We want to find, among 11 films with (11-20) faces, one with a surface energy of 1.06 J/m² (within 0.08 J/m²). Each candidate is calculated in turn using PET-MAD-S 1.6 in UPET. Here is the mean nearest-neighbour distance for each candidate, taken from earlier calculations:

```json
[
  {"candidate": "MgZn2CdS4(11-20)", "crystal structure": "P3m1", "film": "5.9 Å", "mean nearest-neighbour distance (Å)": 2.32},
  {"candidate": "Zn5Te3Se2(11-20)", "crystal structure": "R3m", "film": "4.3 Å", "mean nearest-neighbour distance (Å)": 2.48},
  {"candidate": "Al2GaSb3(11-20)", "crystal structure": "P3m1", "film": "8.7 Å", "mean nearest-neighbour distance (Å)": 2.65},
  {"candidate": "NaNbO3(11-20)", "crystal structure": "R3c", "film": "8.2 Å", "mean nearest-neighbour distance (Å)": 1.94},
  {"candidate": "Al2In3P5(11-20)", "crystal structure": "R3m", "film": "4.1 Å", "mean nearest-neighbour distance (Å)": 2.39},
  {"candidate": "AlGa4Sb5(11-20)", "crystal structure": "R3m", "film": "8.7 Å", "mean nearest-neighbour distance (Å)": 2.64},
  {"candidate": "SnPb2Se3(11-20)", "crystal structure": "P-3m1", "film": "10.7 Å", "mean nearest-neighbour distance (Å)": 2.91},
  {"candidate": "Al2GaAs2P(11-20)", "crystal structure": "P3m1", "film": "5.9 Å", "mean nearest-neighbour distance (Å)": 2.39},
  {"candidate": "WMoB4(11-20)", "crystal structure": "R3m", "film": "4.5 Å", "mean nearest-neighbour distance (Å)": 1.89},
  {"candidate": "CdCu2Sn(11-20)", "crystal structure": "P-6m2", "film": "4.2 Å", "mean nearest-neighbour distance (Å)": 2.54},
  {"candidate": "NbSi3C4(11-20)", "crystal structure": "R3m", "film": "4.7 Å", "mean nearest-neighbour distance (Å)": 1.84}
]
```

To choose the next candidate, it helps that for films with (11-20) faces a larger mean nearest-neighbour distance has mostly gone with a lower surface energy in earlier results.

For the first calculation I took Zn5Te3Se2(11-20). The result is 0.29 J/m². That is too low, so the next candidate should have a smaller mean nearest-neighbour distance: MgZn2CdS4(11-20), with 2.32 Å. It gives 0.52 J/m². A linear estimate based on the last two results points to a mean nearest-neighbour distance of around 1.94 Å. I took NaNbO3(11-20), whose mean nearest-neighbour distance of 1.94 Å is closest, and got 1.11 J/m². That is within tolerance, so this crystal is the answer to the search.